## Matching a target elastic constant C44 within crystals that contain sodium

Among 8 crystals that contain sodium, I look for one whose elastic constant C44 is 38.01 GPa within 1.00 GPa. Each candidate gets its own MACE-MPA-0 calculation in MACE. The table gives the formation energy of each candidate, taken from earlier calculations.

```
candidate	structure	formation energy (eV/atom)
NaNbO3	R-3	-2.593
NaLaTi2O6	Fm-3m	-3.156
Na2LiSbO4	P-6m2	-1.460
NaLaPb2O6	P4/mmm	-1.688
Na3CuCl4	P-43m	-1.502
Na2NbOsO6	R-3	-1.978
NaGaSi	P4/nmm	-0.035
NaSrIn3P4	P-43m	-0.309
```

For crystals that contain sodium, earlier results link a higher formation energy to a lower value of elastic constant C44 in most cases. I pick candidates with this in mind.

My first run is for Na2NbOsO6, and the result is 45.22 GPa.

That is too high, so I take a crystal with a higher formation energy next: NaLaPb2O6, whose formation energy is −1.688 eV/atom. It gives 37.73 GPa.

That matches the target of 38.01 GPa within the tolerance, and I stop after two runs.